The question here is which strain along [11-20] under uniaxial stress gives TaB2 (P6/mmm) a Fermi velocity of 8.622 ×10⁵ m/s, within 0.010 ×10⁵ m/s, and we settled it with LDA calculations in FLEUR. All structures were relaxed with r2SCAN before these calculations. Calculations are available only at 0, +1.2, +2.4 and +3.6 %, so the answer is limited to these settings.

The first run, at 0 %, gives 8.825 ×10⁵ m/s. With the first run at an extreme setting giving too high a value, there was only one way to go, and +2.4 % was run next, giving 8.625 ×10⁵ m/s. This is within the tolerance, which ends the search after two runs.